Tuning the mean nearest-neighbour distance of GaInSeS (Pm) through the strain along [100] under uniaxial stress

Calculations with VASP 6.6.1, using PBE+D3(BJ), are employed to determine the strain along [100] under uniaxial stress at which the mean nearest-neighbour distance of GaInSeS (Pm) equals 2.4888 Å to within 0.0004 Å. Calculations are, however, available only at -0.75, 0, +0.75 and +1.5 %, so the answer must be drawn from these settings alone.

At 0 %, the calculation yields 2.4859 Å. +1.5 % is the setting taken next. The reasoning is straightforward: the value is at present too low, and stretching a crystal usually moves its atoms apart. At +1.5 % the calculation gives 2.4908 Å. Taking the last two results to lie on a straight line gives an estimate of about +0.89 %, and the run is made at the nearest available setting, +0.75 %. It gives 2.4885 Å. As this is within the tolerance of the target, the search is complete, having required three runs in all.